Search among crystals of three elements for a target volume per atom

Which of 10 crystals of three elements has a volume per atom of 11.86 Å³, within 0.20 Å³? Candidates are calculated one at a time with PBE in VASP.

Below, each candidate is listed with its known mean atomic mass.

```
candidate          mean atomic mass (u)
AlCuRh (Fmmm)                        64
NbAlCo (Amm2)                        60
PtRuW2 (Pmm2)                       166
Zn4SeS3 (P-43m)                      55
Al2B3N5 (Cm)                         16
Fe5NiO8 (F-43m)                      33
Ni2RuSn (Heusler)                    84
GeSnO2 (R-3m)                        56
ZrWC2 (Pmm2)                         75
GeSn3O8 (Pmm2)                       46
```

Earlier results are available for crystals of three elements. They show that the volume per atom mostly rises with the mean atomic mass, so a higher mean atomic mass points to a larger volume per atom. This guides the selection.

Candidate 1 is Fe5NiO8. Its volume per atom is 10.47 Å³. The result is below the target. A higher mean atomic mass is chosen next: GeSn3O8, with 46 u, which gives 11.92 Å³. This value is within the tolerance. The search ends with this crystal, after two runs.